At which biaxial strain in the (11-20) plane would the volume per atom of Al2Ga3InN6 (R3) come to 11.81 Å³, within 0.02 Å³? This was determined by PET-OMat-S calculations in UPET. Only the settings -3, -2, -1 and 0 % were available for the runs.

A first calculation was made at -3 %. The result was 11.50 Å³. The current value was too low, and stretching a crystal usually gives it more volume. Accordingly, -2 % was chosen as the next setting. Its run gave 11.66 Å³. Following a straight line through the last two points, the target was expected at about -1.1 %. The next run, at -1 %, gave 11.82 Å³. With the result within the tolerance around the target of 11.81 Å³, the search was complete after three runs.

The complete set of runs, in the order they were submitted, is given in the table that follows.

```json
[
  {"strain (%)": -3, "volume per atom (Å³)": 11.50},
  {"strain (%)": -2, "volume per atom (Å³)": 11.66},
  {"strain (%)": -1, "volume per atom (Å³)": 11.82}
]
```